The question here is at which strain along [010] under uniaxial stress the minimum direct gap of Mg2SiGeN4 (Pc) reaches 3.53 eV, within 0.01 eV. Calculations with PBE in VASP 6.6.1 are used to answer it. Within this work, runs are possible at -1.5, -0.75, 0, +0.75 and +1.5 % and at no other settings.

At -1.5 %, the first run yields 3.61 eV.

A value that is too high at an end of the range leaves just one direction to go. So the search moves to -0.75 %. This run gives 3.57 eV.

The last two runs, joined by a straight line, place the target at about 0.00 %. At 0 %, the nearest setting to that, the result is 3.53 eV.

This is within the tolerance, so the search ends here.